Which pressure gives CoRuSi4 (R-3m) a mean nearest-neighbour distance of 2.2752 Å? The tolerance is 0.0030 Å. Runs with PBEsol in Quantum ESPRESSO 7.5 settle this. Only the settings 0, 4, 8 and 16 GPa are available for runs.

The first run, at 4 GPa, gives 2.3138 Å. It is known that pressure usually brings the atoms closer together. The value reached so far is too high. The next run therefore uses 16 GPa. Its result is 2.2744 Å. This value counts as a match for the target of 2.2752 Å. The search ends here.